**Matching a set maximum zone-centre phonon frequency without LO shift within a group of crystals of space group I-4**

Calculations with PET-MAD-S 1.6 in UPET 0.3.1 search 9 crystals of space group I-4 for a maximum zone-centre phonon frequency without LO shift of 550 cm⁻¹, within 60 cm⁻¹. One candidate is calculated at a time.

Earlier calculations give the volume per atom of each candidate. The table below lists them.

```
candidate  volume per atom (Å³)
GaCu2BS4                  16.26
TaZn2BAs4                 20.66
YAlAg2H8                  10.41
Zr2GeSnO8                 10.98
LiLaW2Se8                 27.11
YScAg2H8                  10.37
YInAg2H8                  10.95
AlCuSn2P4                 22.10
YGaAg2H8                  10.54
```

Earlier results for crystals of space group I-4 show that those with a larger volume per atom mostly have a lower maximum zone-centre phonon frequency without LO shift. This trend guided the choice of candidates. The first candidate is YGaAg2H8. Its maximum zone-centre phonon frequency without LO shift is 1839 cm⁻¹. This lies above the target. A larger volume per atom is needed. AlCuSn2P4 has 22.10 Å³ and gives 415 cm⁻¹. The last two results define a straight line. It reaches the target near a volume per atom of 21.00 Å³. TaZn2BAs4, with 20.66 Å³, is closest. It yields 545 cm⁻¹. This crystal is the one sought. The search needed three runs in total.